### Sc2Hf2InN5 (R-3m): finding the pressure that gives the wanted density

We want the density of Sc2Hf2InN5 (R-3m) to be 8.369 g/cm³, give or take 0.030 g/cm³. The setting we change is the pressure. Each run is an r2SCAN calculation in VASP 6.6.1. Only a fixed set of settings can be run: 0, 3, 6 and 12 GPa.

At 0 GPa, the first run gives 8.096 g/cm³. The last value was too low. Since pressure raises the density, the right move is toward 3 GPa. The result there is 8.244 g/cm³. A straight line through the last two points meets the target at roughly 5.5 GPa. So we try 6 GPa next. The result is 8.389 g/cm³. That falls within the tolerance. We are done after three runs.